Finding the biaxial strain in the (001) plane that gives BaTiO3 (cubic perovskite) a chosen minimum direct gap

Calculations with HSE03 in VASP 6.6.1 are used to find the biaxial strain in the (001) plane at which BaTiO3 (cubic perovskite) has a minimum direct gap of 2.89 eV. A deviation of up to 0.01 eV is accepted. Before these calculations, the structures had been relaxed with PBE. Runs can only be done at 0, +1, +2 and +3 %.

The first run, at +3 %, gives 2.81 eV.

The first run used a setting at one end of the range, and its result was too low. Only settings on one side of it remain. The next run uses +2 % and gives 2.85 eV.

Drawing a straight line through the last two results puts the target near +1.0 %. The next run is at +1 %, the nearest setting available, and gives 2.89 eV.

This is within the tolerance. The search is complete.